For 10 crystals of space group P1, the longitudinal speed of sound is not yet known. The crystal that reaches 4.42 km/s, within 0.20 km/s, is located by calculating the candidates successively with PET-MAD-S 1.6 in UPET.

Known in advance for all candidates is the mean atomic mass, as listed here:

| candidate | mean atomic mass (u) |
|---|---|
| Ga2InSb3As2P4 | 74 |
| Ga4B2Sb5P | 78 |
| Li2AsPSe4 | 54 |
| Y2Sc4AlGaN8 | 35 |
| Hg2GeSnBi3P | 156 |
| Si3Ge5SnPb | 77 |
| Al3In3Sb2AsP3 | 70 |
| Sc4AlGa2BN8 | 29 |
| Mg4SiGe3N8 | 28 |
| AlGaCu2SeS3 | 50 |

The selection is guided by a trend found earlier for crystals of space group P1: those with a higher mean atomic mass tend to have a lower longitudinal speed of sound.

The first calculation concerns Li2AsPSe4, and the result is 3.16 km/s. The value lies below the target. The search therefore turns to Sc4AlGa2BN8, whose mean atomic mass of 29 u is lower, and obtains 7.32 km/s. Drawing a straight line through the last two points, one expects the target at a mean atomic mass of roughly 46 u. AlGaCu2SeS3, with 50 u, lies nearest to this and yields 5.23 km/s. The search ends without a match. From the results so far and the rule that guided the search, the wanted crystal should have a mean atomic mass between 50 u and 54 u. None of the untried candidates falls in that range. The closest result was that of AlGaCu2SeS3, at 5.23 km/s.